## Share of Ge replaced by Si needed for a chosen longitudinal speed of sound in Ge2CSO (Cc)

The question is which share of Ge replaced by Si gives Ge2CSO (Cc) a longitudinal speed of sound of 5.778 km/s, within 0.080 km/s. It was answered by calculations with MACE-MPA-0 in MACE. Calculations are available only at the following settings: 25, 50, 75 and 100 %.

The first run, at 50 %, gives 5.334 km/s. This falls short of the target, but a single run cannot tell which way to go. A second run at 100 % gives 6.547 km/s.

A straight line through the last two runs reaches the target at about 68 %. The nearest available setting is 75 %, which gives 5.752 km/s. That is close enough to the target of 5.778 km/s, and the search ends.